Searching crystals of space group P-6m2 for a given maximum atomic spin moment

We look among 9 crystals of space group P-6m2 for one whose maximum atomic spin moment is 0.76 μB, to within 0.08 μB. Each candidate is calculated separately with PBE in GPAW. Structure relaxation was done separately, with PBEsol.

The table lists the density of states near the Fermi level of every candidate, taken from earlier calculations.

```
candidate   DOS within 0.2 eV of the Fermi level (states/eV per atom)
CoCu6Pt                                                         0.830
Mn2CoIrGe2                                                      0.702
Mn2AlAs3                                                        0.649
Cr4AlPbC2                                                       0.920
GaIn2FeTe6                                                      0.598
FeCo2Pd                                                         1.087
YGaFe3Bi                                                        0.875
In3Ni4Au                                                        0.977
Mn3Fe3Sn2                                                       0.742
```

For crystals of space group P-6m2, earlier results point one way: a higher density of states near the Fermi level mostly comes with a smaller maximum atomic spin moment. The choice of candidate follows this. We start with In3Ni4Au, which gives 0.63 μB. Too low, so we go to a lower density of states near the Fermi level: YGaFe3Bi (0.875 states/eV per atom), which gives 1.96 μB. Linear estimate from the last two results: a density of states near the Fermi level of about 0.967 states/eV per atom. The closest remaining candidate is Cr4AlPbC2 (0.920 states/eV per atom). Result: 0.72 μB. This crystal meets the condition, and the search ends here.